The question considered here is which biaxial strain in the (100) plane brings the volume per atom of Pb2TeS (Pmm2) to 29.47 Å³, to within 0.10 Å³. It is answered by calculations in ABINIT with PBEsol. Runs were possible at -3, -1.5, 0, +1.5 and +3 % only, and the discussion below is confined to these settings.

The search begins at +3 %, where the result is 31.76 Å³. At 0 %, the calculation gives 30.52 Å³. This setting was selected because the preceding value was too high and because stretching a crystal usually gives it more volume.

A straight line through the last two results reaches the target at about -2.5 %. The nearest available setting is -3 %, which gives 29.48 Å³. As this value is within the tolerance of the target, the search is concluded, having required three runs in total.

The runs described above are collected in the table below, in the order in which they were carried out.

| strain (%) | volume per atom (Å³) |
|---|---|
| 3 | 31.76 |
| 0 | 30.52 |
| -3 | 29.48 |